Target: a volume per atom of 16.30 Å³ for Mg2Si (antifluorite), within 0.20 Å³, reached by adjusting the share of Mg replaced by Zn. Method: LDA, in SIESTA. We can perform runs at 0, 25, 50, 87.5 and 100 %, but at no other settings.

We begin at 25 %, which yields 19.50 Å³. The value is too high so far. To learn how it responds, the next run is at 87.5 %, giving 16.35 Å³. The result lies close enough to the target of 16.30 Å³, and the search stops after two runs.